**The thickness of a film with (001) faces at which Li4PH (I4_1/a) reaches a target electron affinity**

The task is to set the thickness of a film with (001) faces so that the electron affinity of Li4PH (I4_1/a) is 1.663 eV, give or take 0.010 eV. We use r2SCAN calculations in VASP. Only the following settings are possible for the runs: 6, 9, 12.1 and 15.1 Å.

We begin with a run at 12.1 Å. It gives 1.785 eV.

The value is too high. With only one run, we do not know which direction helps. We try 6 Å next and get 1.520 eV.

One of the runs at 6 Å and 12.1 Å is too high and one is too low. So we choose 9 Å, between them. The result is 1.660 eV.

This is within the tolerance, and the search is finished.

All the runs described above are listed here in order.

| thickness (Å) | electron affinity (eV) |
|---|---|
| 12.1 | 1.785 |
| 6 | 1.520 |
| 9 | 1.660 |